Which of 12 crystals of space group R3m that contain nitrogen has a volume per atom of 19.168 Å³, within 0.500 Å³? To find out, we calculate the volume per atom with PBEsol in VASP for one candidate after another.

Before the search, we already know the mean atomic mass of each candidate, as listed below.

```
candidate   mean atomic mass (u)
HfGe2N4                     54.3
AgCSN                       41.5
Co3Sn2IN                    79.3
Ga6InSb5N2                  83.6
AlGaB2N4                    21.8
ZrHf2N2                     95.2
Y3AlInN5                    47.9
Zr2Ti2VN5                   39.9
Zr2Hf2CN2                   82.8
AlBN2                       16.5
Al4GaN5                     24.8
HgSnAsN                    102.1
```

We rely on a trend seen in earlier results for crystals of space group R3m that contain nitrogen. Those with a higher mean atomic mass mostly have a larger volume per atom. The search begins with AlGaB2N4, and the result is 8.359 Å³. Since the value falls short of the target, Zr2Hf2CN2 was taken next because of its higher mean atomic mass of 82.8 u. The result is 13.533 Å³. Too low. Moving to a higher mean atomic mass, the search takes HgSnAsN, at 102.1 u, which returns 21.299 Å³. Drawing a straight line through the last two results, we expect the target near a mean atomic mass of 96.8 u. ZrHf2N2, with 95.2 u, is the nearest remaining candidate and gives 13.761 Å³. No candidate was found. Going by the results collected and the rule used to choose candidates, a crystal that meets the target would have a mean atomic mass between 95.2 u and 102.1 u. None of the candidates still untried falls there. The best result, 21.299 Å³, belongs to HgSnAsN.